## Finding the pressure that gives Sc2ZnSnO6 (P-6m2) the density I want

The question is at which pressure the density of Sc2ZnSnO6 (P-6m2) reaches 5.163 g/cm³, within 0.020 g/cm³, and rigid-ion Morse calculations in LAMMPS are used to find it. Keep in mind that the available settings are limited to 0, 2, 4 and 8 GPa.

The first run, at 0 GPa, gives 4.996 g/cm³. The value so far is too low, and since pressure raises the density, the next setting to try is 2 GPa, which gives 5.058 g/cm³. From a straight line through the last two runs, the target should be met at around 5.4 GPa. The closest setting is 4 GPa, and it gives 5.117 g/cm³. The direction was right, but the step was too small. Going further, to 8 GPa, yields 5.226 g/cm³. Since 4 GPa and 8 GPa are neighbours and their results fall on either side of 5.163 g/cm³, there is no setting left between them to try. Neither is within the tolerance, so the best we can report is 4 GPa with 5.117 g/cm³, along with a linear estimate of about 5.7 GPa for where the target would be reached.